### Finding the thickness of a film with (11-20) faces at which MgZn3Se2S2 (P3m1) reaches a target electron affinity

To find the thickness of a film with (11-20) faces that gives MgZn3Se2S2 (P3m1) an electron affinity of 3.3 eV (within 0.1 eV), I ran a series of PBE calculations in VASP. Runs can be set up at 4, 6, 8 and 10 Å, but not at any setting other than these.

The first calculation is at 6 Å and yields 3.5 eV. Since the result is too high and a single run cannot tell the direction, I checked 8 Å as well. The result there is 3.6 eV. That moved away from the target, so I went to the other side, to 4 Å, which gives 3.3 eV. This result is close enough to 3.3 eV, and the search ends after three runs.